Searching crystals that contain tungsten for a chosen formation energy

The target is a formation energy of -2.112 eV/atom, within 0.100 eV/atom. The candidates are 14 crystals that contain tungsten. One candidate at a time is calculated with PBEsol in CP2K.

Earlier calculations provide the mean nearest-neighbour distance for all candidates. The table gives them.

```
candidate	mean nearest-neighbour distance (Å)
WC (wurtzite)	1.97
InCuW2O8 (C2/c)	1.89
WSb2S6 (Aea2)	2.37
CoW4P (P4/mcc)	2.48
Hf3WO8 (C222)	2.03
WO3 (P2_1/c)	1.79
WMoO5 (Pmmm)	1.90
W3Mo (Ama2)	2.58
TiW3 (Ama2)	2.58
WMoO6 (Cmm2)	1.78
AgWO3 (cubic perovskite)	2.10
WMoSiGe (P3m1)	2.52
TaW (Cmme)	2.73
ZrTiW2Si4 (Pmm2)	2.59
```

Among crystals that contain tungsten, a larger mean nearest-neighbour distance mostly goes with a higher formation energy. This rule comes from earlier results. It is used to pick the next candidate.

The search starts with WMoSiGe. The result is -0.074 eV/atom.

The value is too high. The search moves to a smaller mean nearest-neighbour distance. For WMoO5, with 1.90 Å, the result is -2.086 eV/atom.

This crystal is the one that was looked for.